### Finding the pressure at which GaAs (zinc blende) attains a chosen minimum direct gap

The aim here is to find at which pressure the minimum direct gap of GaAs (zinc blende) comes to 0.999 eV, within 0.040 eV. I answer this with PBEsol calculations in Quantum ESPRESSO 7.5. Calculations can be carried out only at the following settings: 0, 2, 4, 6 and 8 GPa.

The first run, at 0 GPa, gave 0.410 eV. My first run, at an end of the range of settings, fell short of the target. With every remaining setting on one side of it, I continued with 4 GPa and obtained 0.804 eV. From a linear estimate through the last two points, the target should lie at roughly 6.0 GPa. I chose 6 GPa as the nearest available setting, which gave 0.975 eV. This is close enough to 0.999 eV to fall within the tolerance, so no further runs were needed.

The table below lists all the runs described above in the order in which I carried them out.

```
pressure (GPa)  minimum direct gap (eV)
0                                 0.410
4                                 0.804
6                                 0.975
```